### Searching crystals of three elements for a given volume per atom

Find which of 12 crystals of three elements has a volume per atom within 0.2 Å³ of 16.2 Å³. Each candidate is calculated in turn, using PBEsol in VASP.

The mean atomic mass, already known for each candidate, is listed below.

```
candidate  structure  mean atomic mass (u)
TiNbO4        P4/mmm                  34.1
Ta2NbCo9       P-3m1                  82.1
VAg4O4           I-4                  60.7
Zr4GeO10      I4/mmm                  39.8
Lu2ZrB6         R-3m                  56.2
K2NiF6         Fm-3m                  27.9
TlCu7O4         C2/m                  59.4
LiTa3O8         Pmmn                  56.5
Ni4Sb3S5          R3                  63.4
MgGeO2          Amm2                  32.2
AgAuRh2         P2/m                 127.7
In3Sb2P         Imm2                 103.2
```

Earlier results suggest that, for crystals of three elements, a higher mean atomic mass usually comes with a larger volume per atom, so we choose accordingly. The first candidate is In3Sb2P. Its volume per atom comes out at 31.3 Å³. The value is too high. Moving to a lower mean atomic mass, K2NiF6 (27.9 u) gives 14.6 Å³. A straight line through the last two results puts the target at a mean atomic mass of about 35.1 u. Of those left, TiNbO4 is nearest (34.1 u) and gives 9.6 Å³. The result for TiNbO4 moved away from the target, against the rule of thumb, so the mean atomic mass is not all that counts. The search continues. Since the value falls short of the target, we choose a higher mean atomic mass: VAg4O4 (60.7 u), which gives 14.3 Å³. A linear estimate from the last two results gives a mean atomic mass of roughly 71.5 u. The closest remaining candidate is Ni4Sb3S5, at 63.4 u, which gives 16.2 Å³. The target of 16.2 Å³ is met by Ni4Sb3S5 (16.2 Å³), after five runs.